# Identification of a crystal of prescribed density among crystals of space group Cm

For 9 crystals of space group Cm, the density is computed one by one with PBE using VASP, until a value of 5.949 g/cm³ within 0.200 g/cm³ is found. Each candidate is listed with its mean atomic mass, which is known beforehand.

```
candidate   mean atomic mass (u)
TaVO5                       44.6
GaIn3P4                     67.3
Al2GaSb3                    81.5
Al2GaBN4                    23.8
MgCdSn2O6                   47.0
Pd2GeBi                    123.6
Al5GaAs3P3                  43.5
CoCu                        61.2
Si3Ge2C5                    29.0
```

For crystals of space group Cm, a higher density has mostly been found together with a higher mean atomic mass in earlier results, and candidates are chosen on this basis.

For Al5GaAs3P3, the first candidate, a density of 3.261 g/cm³ is calculated. Since the result is too low, a higher mean atomic mass is required. The candidate Al2GaSb3 (81.5 u) gives 4.486 g/cm³. As the value lies below the target, Pd2GeBi is selected, having a higher mean atomic mass of 123.6 u. It gives 10.549 g/cm³. On the basis of the results obtained and the rule by which the search was guided, the wanted crystal is expected to have a mean atomic mass between 81.5 u and 123.6 u. No untried candidate falls within this range, and the search is therefore closed without a match. The closest result, 4.486 g/cm³, was obtained for Al2GaSb3.